The task is to find the biaxial strain in the (001) plane at which the mean nearest-neighbour distance of AlSb (zinc blende) reaches 2.6445 Å, within 0.0010 Å. Calculations with PET-MAD-S 1.6+D3(BJ) in UPET answer it. Only -3.6, -2.4, -1.2 and 0 % can be used. Other settings are not available for runs.

The search starts at 0 %. The result is 2.6637 Å. So far the result is too high. Since stretching a crystal usually moves its atoms apart, the search moves to -1.2 %. That run gives 2.6544 Å. A linear estimate from the last two runs points to about -2.5 %. The closest setting that can be used is -2.4 %. The result there is 2.6445 Å. The target is met. The search ends here, after three runs.

The following table gathers every run from the text. Each appears in the order it was made.

```
strain (%),mean nearest-neighbour distance (Å)
0,2.6637
-1.2,2.6544
-2.4,2.6445
```